Using PET-MAD-S 1.6 in UPET, we went through 11 crystals that contain aluminium one candidate at a time, looking for one with a Young's modulus of 112.47 GPa, within 9.00 GPa. The following table collects the formation energy for each candidate, as obtained in earlier calculations.

```json
[
  {"candidate": "TiTaAl6", "structure": "P-6m2", "formation energy (eV/atom)": -0.2527},
  {"candidate": "AlIn4Sb3As2", "structure": "Cm", "formation energy (eV/atom)": -0.2957},
  {"candidate": "AlIn2As2P", "structure": "Imm2", "formation energy (eV/atom)": -0.4534},
  {"candidate": "Al2Ga2Sb3As", "structure": "Fmm2", "formation energy (eV/atom)": -0.3012},
  {"candidate": "Al4In2As5P", "structure": "Pm", "formation energy (eV/atom)": -0.5330},
  {"candidate": "Al8GaInP10", "structure": "Cm", "formation energy (eV/atom)": -0.6729},
  {"candidate": "AlGa2Cd3Bi3Te3", "structure": "Cc", "formation energy (eV/atom)": -0.2918},
  {"candidate": "Al8Cu3Ru", "structure": "C222", "formation energy (eV/atom)": -0.2382},
  {"candidate": "NbAlRu2", "structure": "P4/mmm", "formation energy (eV/atom)": -0.6340},
  {"candidate": "Al2GaIn2N5", "structure": "R3m", "formation energy (eV/atom)": -0.7272},
  {"candidate": "YAl2InN4", "structure": "P2/m", "formation energy (eV/atom)": -1.0594}
]
```

We are guided by earlier results for crystals that contain aluminium, in which a higher formation energy mostly came with a lower Young's modulus.

1. First in line is NbAlRu2. Its Young's modulus is 285.18 GPa.
2. This is too high, so we turn to a crystal with a higher formation energy: TiTaAl6, whose formation energy is -0.2527 eV/atom. It gives 113.81 GPa.

That result lies within the tolerance, which makes this crystal the one sought. The search took two runs in total.